The aim was a band gap of 0.44 eV for YSc2InN4 (I4/mmm), to within 0.01 eV, by adjusting the shear strain between [110] and [001]. The calculations used PBEsol in VASP. Please keep in mind that only 0, +2.25, +4.5 and +6.75 % can be computed. Intermediate settings are not accessible.

At 0 %, the calculation gives 0.60 eV. Since the starting point was an extreme setting and the result was too high, the search can only move in one direction. The next candidate is +4.5 %, and it yields 0.51 eV.

A straight line through the last two runs reaches the target at about +8.0 %. The nearest available setting is +6.75 %, which gave 0.44 eV. This lies within the tolerance, so the search ends here.

Below is a summary of every run mentioned above, listed in the order in which it was made.

\begin{tabular}{lr}
\hline
strain (\%) & band gap (eV) \\
\hline
0 & 0.60 \\
4.5 & 0.51 \\
6.75 & 0.44 \\
\hline
\end{tabular}